The task is to find, among 12 crystals that contain yttrium, a crystal with a band gap of 1.84 eV give or take 0.10 eV. We work through the candidates one by one, using PBEsol in SIESTA 5.4.2. The table below gives the formation energy for each candidate, taken from earlier calculations.

```
candidate      structure  formation energy (eV/atom)
YGa2InN4           I-4m2                       -0.66
La3YC              Pm-3m                        0.09
YScO3               P2/m                       -3.76
YSc3GaN5             R3m                       -1.83
YTa3Mn3Ge6          P6mm                       -0.29
YIn3O6                R3                       -2.15
La2YAlO6          P4/mmm                       -3.27
YTaO4             P4/nbm                       -3.44
YNiBi       half-Heusler                       -0.67
YGaInN3               Cm                       -0.86
Ba2YNbO6           Fm-3m                       -3.34
Y2ScInN4            C2/m                       -1.60
```

We can use what earlier results tell us about crystals that contain yttrium. In these, the ones with a higher formation energy mostly have a smaller band gap, and this steers the search. The search opens with Y2ScInN4, whose calculated band gap is 0.82 eV. The result is below the target. We therefore move to a lower formation energy and try YIn3O6 (-2.15 eV/atom), which gives 1.92 eV. This is the crystal that meets the target, found after two runs.